### Identification of a crystal of prescribed transverse speed of sound among crystals of space group Pmm2 that contain scandium

The task is to find, among 11 crystals of space group Pmm2 that contain scandium, one whose transverse speed of sound equals 1.41 km/s within 0.05 km/s. Each candidate is calculated in turn with MACE at the MACE-MPA-0 level.

Earlier calculations have given the volume per atom for every candidate. These values are collected below.

| candidate | volume per atom (Å³) |
|---|---|
| Ca2ScTaO6 | 13.61 |
| ScInN2 | 12.21 |
| Ca2ScNbO6 | 13.92 |
| ScTaAlGa | 17.28 |
| ScIn5N6 | 15.95 |
| La6LuSc | 34.48 |
| ScCuSeO | 16.23 |
| ScCuSO | 14.74 |
| KScZr2O6 | 14.82 |
| Sc2GaAuGe2 | 18.67 |
| ScHf2Nb | 21.36 |

The choice is guided by earlier results for crystals of space group Pmm2 that contain scandium, in which the transverse speed of sound is mostly lower where the volume per atom is larger.

A first calculation is made for KScZr2O6, giving 2.51 km/s.

Too high a value calls for a larger volume per atom, and Sc2GaAuGe2, with 18.67 Å³, is calculated next, yielding 1.96 km/s.

By a straight line through the last two points, the target lies near a volume per atom of 22.52 Å³. ScHf2Nb, with 21.36 Å³, comes closest and gives 1.95 km/s.

As the value lies above the target, La6LuSc is selected, having a larger volume per atom of 34.48 Å³. It gives 1.43 km/s.

The target, 1.41 km/s, is met by this crystal, which is therefore the one sought.